Calculations with SevenNet-l3i5 in SevenNet 0.13.0 are used to find the biaxial strain in the (110) plane at which the mean nearest-neighbour distance of Cu3SbS4 (P-43m) equals 2.397 Å to within 0.001 Å. Within this work, runs are possible at -3, -2, -1 and 0 % and at no other settings.

Starting at 0 %, the calculation gives 2.412 Å.

It is known that stretching a crystal usually moves its atoms apart. With the present value too high, the next run therefore uses -2 %, which yields 2.396 Å. The tolerance is satisfied at this point, which concludes the search.